**Searching among crystals that contain selenium for a prescribed effective hole mass**

Which of 13 crystals that contain selenium has an effective hole mass of 0.64 mₑ, within 0.04 mₑ, is examined here with LDA in GPAW, the effective hole mass being calculated for one candidate at a time. Prior to these calculations, the structures were relaxed with r2SCAN+D3(BJ).

The minimum direct gap of each candidate, known from earlier calculations, is listed in the following table.

| candidate | structure | minimum direct gap (eV) |
|---|---|---|
| GaSe | P6_3mc | 0.7 |
| In4Se3S | C2/m | 0.3 |
| ZrSeS | C2/m | 0.6 |
| Pt2SnSe3S3 | P3m1 | 0.8 |
| Sn3Se5S | P31m | 0.9 |
| WSeS | P-3m1 | 1.6 |
| Bi2SeO5 | Aem2 | 2.9 |
| ZrSeS2 | Pm | 0.8 |
| GaInSe2 | P-3m1 | 0.3 |
| ZrHfSe3S | Cm | 0.4 |
| Bi2Se2ICl | Pmn2_1 | 1.5 |
| In4SeS3 | P1 | 1.4 |
| GaIn3Se3S | Pm | 0.3 |

Among crystals that contain selenium, a larger minimum direct gap has been found in earlier results to go mostly with a larger effective hole mass, and the selection was guided accordingly.

Calculation of GaSe as the first candidate yields 0.21 mₑ.

The result lies below the target. Accordingly, Bi2Se2ICl, whose minimum direct gap of 1.5 eV is larger, is calculated next and gives 0.76 mₑ.

A straight-line estimate through the latest two results gives a minimum direct gap of about 1.3 eV. Of the candidates not yet calculated, In4SeS3 lies nearest, at 1.4 eV, and yields 0.34 mₑ.

After three runs, the search was concluded without a match. A minimum direct gap between 1.4 eV and 1.5 eV is indicated for the sought crystal by the guiding rule and the data collected, but no untried candidate lies within that range. The nearest result was that of Bi2Se2ICl, 0.76 mₑ.